For Ti2N (I4_1/amd), the biaxial strain in the (001) plane is adjusted until the volume per atom comes to 12.61 Å³, within 0.03 Å³. The volume per atom is calculated with PET-OMAD-S in UPET. Runs are available only at -2, -1, 0, +1 and +2 %.

At +1 %, the first run gives 12.48 Å³.
The last result was too low. The next setting was chosen on the side indicated by a known effect. That effect is that stretching a crystal usually gives it more volume. With +2 %, the value is 12.61 Å³.
This is within the tolerance of the target, so the search stops.